**Adjusting the share of O replaced by P to reach a set lattice parameter c in TaNbAl2O8 (Cm)**

The share of O replaced by P at which the lattice parameter c of TaNbAl2O8 (Cm) attains 6.6065 Å, within 0.0300 Å, was located by means of PBEsol calculations in VASP. Runs are available at 0, 4.17, 6.25 and 12.5 % and at no other settings.

The first run was performed at 0 % and gave 6.4637 Å.

An extreme setting was used for the first run, and its value fell short of the target. The remaining candidates therefore all lay to one side of it. Moving to 6.25 % gave 6.6215 Å.

The result is within the tolerance, and no further runs were needed. In total the search took two runs.